We next determine the share of Cu replaced by Ag that gives In3Cu4Sn (Pmm2) a lattice parameter c of 9.97 Å, within 0.04 Å, through a series of PBE calculations in VASP 6.6.1. Runs are available at 0, 25, 50, 75 and 100 % and at no other settings.

The first run, at 50 %, gives 10.45 Å.

This is too high. We needed a second point to see which direction helps and chose 0 %, which gives 9.96 Å. The result falls within the tolerance, so this setting is the one we keep.